Calculations with PBE in the unnamed plane-wave code are used to find out which isotropic strain brings the pressure of HgTe (zinc blende) to 1.8 GPa, to within 0.2 GPa. Only a fixed set of settings is available for the runs, namely -3, -2.5, -2, -1.5, -1, -0.5, +0.5, +1, +1.5, +2, +2.5 and +3 %.

The search starts at +2 %, where the result is −1.7 GPa. Because compressing the lattice raises the pressure, and the value at this point is too low, it makes sense to move to +0.5 %. This run gave −0.5 GPa. The last two results suggest, using a straight line, that the target lies at about −2.38 %. The run at −2.5 %, the nearest available setting, gives 3.2 GPa. Drawing a straight line through the last two results puts the target at about −1.36 %. The closest available setting is −1.5 %, and there the value is 1.7 GPa. Since this lies within the tolerance, no further runs are needed.